# Finding a crystal with the required formation energy among crystals of space group Aem2

Problem: which of the 11 crystals of space group Aem2 has a formation energy of -0.47 eV/atom, to within 0.10 eV/atom? The formation energy is calculated with PBEsol in VASP, one candidate at a time. The table gives the known mean atomic mass of each candidate.

| candidate | mean atomic mass (u) |
|---|---|
| CdPbAs2 | 117.4 |
| MgAg2GeS4 | 55.1 |
| CdCu2SiTe4 | 97.2 |
| LaMgScO4 | 38.9 |
| CdAg2SnSe2S2 | 83.6 |
| Cu2HgGeTe4 | 113.8 |
| CdAg2SiSe4 | 84.0 |
| LaYMgO4 | 45.2 |
| MgAg2GeSe4 | 78.6 |
| Cu2ZnSnS4 | 54.9 |
| CoNiB | 42.8 |

In earlier results for crystals of space group Aem2, the mean atomic mass and formation energy mostly rise together, a higher mean atomic mass going with a higher formation energy. This shapes the choice.

First, CdCu2SiTe4: -0.11 eV/atom.

The result is too high, so a crystal with a lower mean atomic mass comes next: CdAg2SiSe4, with a mean atomic mass of 84.0 u. It gives -0.32 eV/atom.

A linear estimate from the last two results gives a mean atomic mass of roughly 74.6 u. The closest remaining candidate is MgAg2GeSe4, at 78.6 u, which gives -0.35 eV/atom.

The linear estimate for the mean atomic mass is about 57.0 u. The nearest candidate left is MgAg2GeS4 (55.1 u), giving -0.54 eV/atom.

This crystal therefore meets the requirement, which ends the search.